## Worked exercise: screening aluminium vacancies in crystals that contain ruthenium for a given defect formation energy

Out of 11 aluminium vacancies in crystals that contain ruthenium, the aim was to find one with a defect formation energy of 3.426 eV, allowing 0.080 eV. Candidates were calculated one after another with PBEsol in VASP.

The table below lists the maximum shift of a host atom of each candidate, taken from earlier calculations.

| candidate | crystal structure | defect | max. shift of a host atom (Å) |
|---|---|---|---|
| Al6CoRu3 | P3m1 | Al vacancy (site 2 of 6), cell of 29 atoms | 0.2 |
| TiNbAl2Ru4 | P4/mmm | Al vacancy (site 1 of 2), cell of 31 atoms | 0.0 |
| AlGaRu2 | P4/mmm | Al vacancy, cell of 31 atoms | 0.1 |
| AlRu | R-3m | Al vacancy, +1% biaxial strain in the (111) plane, cell of 31 atoms | 0.1 |
| Al4CoNiRu2 | R-3m | Al vacancy (8-fold site), cell of 31 atoms | 0.1 |
| Al2Ru | P4/mmm | Al vacancy, cell of 23 atoms | 0.1 |
| Al6CoNi2Ru3 | P-3m1 | Al vacancy (next to 6 Al, 3 Co, 1 Ni and 4 Ru), cell of 35 atoms | 0.1 |
| Al2CoRu | Heusler | Al vacancy, cell of 31 atoms | 0.1 |
| Al4RuOs | C2/m | Al vacancy (next to 9 Al, 3 Os and 2 Ru), cell of 35 atoms | 0.2 |
| Al4CuRu | I422 | Al vacancy, cell of 23 atoms | 0.2 |
| Al3Ru2 | I4/mmm | Al vacancy (next to 9 Al and 5 Ru), cell of 24 atoms | 0.2 |

Among aluminium vacancies in crystals that contain ruthenium, earlier results showed that the defect formation energy was mostly lower where the maximum shift of a host atom was larger. The search followed this trend.

Starting with the Al vacancy in Al6CoNi2Ru3, we found a defect formation energy of 3.828 eV. Being too high, the result led to the choice of the Al vacancy in Al6CoRu3, a crystal with a larger maximum shift of a host atom of 0.2 Å, which yielded 3.465 eV. The result was within the tolerance of the target, which identified this crystal as the one sought.